## Selection of crystals of space group Fm-3m that contain fluorine by band gap

This entry searches 10 crystals of space group Fm-3m that contain fluorine for a band gap of 3.50 eV, within 0.20 eV. Each candidate is calculated in turn with PBEsol in the unnamed plane-wave code.

For each candidate, the shortest interatomic distance is known from earlier calculations. The values follow.

| candidate | shortest distance (Å) |
|---|---|
| Rb2TlRhF6 | 1.981 |
| Rb2LiTlF6 | 2.080 |
| CaZrF6 | 2.010 |
| Cs2NaBiF6 | 2.260 |
| ZrVF6 | 2.007 |
| K2NaInF6 | 2.071 |
| Rb2LiRhF6 | 1.990 |
| K3MoF6 | 2.036 |
| Rb3YF6 | 2.151 |
| HfMnF6 | 1.999 |

Earlier results for crystals of space group Fm-3m that contain fluorine show that a larger shortest interatomic distance mostly goes with a larger band gap. This guides the choice of candidates.

The search starts with Cs2NaBiF6. The result is 4.97 eV.

The result is above the target. The next candidate should have a smaller shortest interatomic distance. Rb3YF6, at 2.151 Å, gives 5.83 eV.

The result for Rb3YF6 moved away from the target, against the rule of thumb. The shortest interatomic distance is not all that counts. Since the value is too high, K3MoF6 is tried next because of its smaller shortest interatomic distance of 2.036 Å. Its result is 1.28 eV.

A straight line through the last two results puts the target at a shortest interatomic distance of about 2.092 Å. Of the candidates left, Rb2LiTlF6 comes nearest, with 2.080 Å. It gives 3.57 eV.

This crystal is the one sought. The search ends.